Target: an effective hole mass of 0.228 mₑ within 0.020 mₑ, among 13 crystals of space group I-42d. Each candidate is calculated in turn with HSE06 in VASP. Values of band gap for the candidates, taken from earlier calculations:

```
candidate  band gap (eV)
CuBSe2              2.41
ZnSiAs2             1.82
MgHgS2              2.29
MgGeAs2             1.54
GeSe2               2.68
ZnSnAs2             0.70
SnSe2               2.35
ZnPbP2              0.57
Ga2SiSe             1.77
Al2GeSe             1.84
CuAsN2              1.61
GaCuS2              2.20
AgGaS2              2.27
```

The choice is guided by earlier results for crystals of space group I-42d: where the band gap is larger, the effective hole mass is mostly larger as well. The first candidate is CuBSe2, with an effective hole mass of 0.393 mₑ. This is too high, so a crystal with a smaller band gap comes next: GaCuS2, with 2.20 eV. It gives 0.504 mₑ. GaCuS2 moved the result away from the target, so the band gap is not the only factor. The search continues. To bring the value down, Ga2SiSe with a smaller band gap (1.77 eV) is calculated next: 0.215 mₑ. With the result inside the tolerance of the target, this crystal is the one sought. The search took three runs.